Among 15 crystals of space group Cm, we looked for a crystal with a Debye temperature of 411.54 K, within 6.00 K. Each candidate was calculated separately with SevenNet-0 in SevenNet 0.13.0.

Earlier calculations had given the mean nearest-neighbour distance for every candidate. The values were as follows.

| candidate | mean nearest-neighbour distance (Å) |
|---|---|
| LuScTa2O8 | 1.9811 |
| ScAlGaInS6 | 2.3869 |
| In2GeSnO7 | 1.9083 |
| Al5Ga3SbP7 | 2.3882 |
| Gd3GaO6 | 2.0884 |
| CuAgSi4As6 | 2.4144 |
| TaBi2SbO8 | 2.0364 |
| W2MoSi5Ge | 2.6176 |
| Hf3VO8 | 1.9564 |
| In3SbAsP | 2.6525 |
| MoAsP | 2.4438 |
| LuGa3O6 | 1.9071 |
| Ga3InSb2P2 | 2.4897 |
| MgIn2Cd2SiO8 | 1.9770 |
| Al4GaB3Sb8 | 2.4329 |

Previous results for crystals of space group Cm pointed to a lower Debye temperature in those with a larger mean nearest-neighbour distance, and this served as the guide for the search.

The search began with TaBi2SbO8. Its Debye temperature was calculated as 328.63 K. The result was below the target, and we moved to a smaller mean nearest-neighbour distance with LuGa3O6 (1.9071 Å), which gave 410.28 K. This was the crystal we had been looking for, and the search ended there.